The question: which of 12 films with (11-20) faces that contain nitrogen has an electron affinity of 3.1 eV, within 0.1 eV? The electron affinity is calculated with PBEsol in Quantum ESPRESSO 7.5, for one candidate at a time.

The table shows the band gap for every candidate, taken from earlier calculations.

| candidate | crystal structure | film | band gap (eV) |
|---|---|---|---|
| MgGeN2(11-20) | R3m | 6.4 Å | 1.0 |
| MgSnN2(11-20) | R3m | 6.8 Å | 0.4 |
| GaBN2(11-20) | P3m1 | 7.2 Å | 2.1 |
| AlB3N4(11-20) | P3m1 | 5.4 Å | 2.5 |
| YScAl2N4(11-20) | R-3m | 6.2 Å | 1.4 |
| In2B2P3N(11-20) | – | 7 Å, N at the surface | 0.5 |
| In2PN(11-20) | P3m1 | 3.8 Å | 1.6 |
| Al2PN(11-20) | P3m1 | 5.2 Å | 1.4 |
| Sc2Al5Ga3N10(11-20) | – | 8 Å, Sc at the surface | 2.3 |
| AlGa2P2N(11-20) | P3m1 | 5.5 Å | 0.6 |
| Al2GaN3(11-20) | P3m1 | 6.2 Å | 2.2 |
| CdGeN2(11-20) | P3m1 | 4.9 Å | 0.2 |

Earlier work on films with (11-20) faces that contain nitrogen helps here. In those crystals, the electron affinity mostly falls as the band gap rises. So we pick candidates accordingly. Start with In2PN(11-20). The calculated electron affinity is 3.8 eV. This is above the target. Next comes Al2GaN3(11-20), whose band gap is larger: 2.2 eV. It gives 3.6 eV. A larger band gap should bring the value down. So we try AlB3N4(11-20), at 2.5 eV. The result is 3.1 eV. That matches 3.1 eV. The search ends after three runs.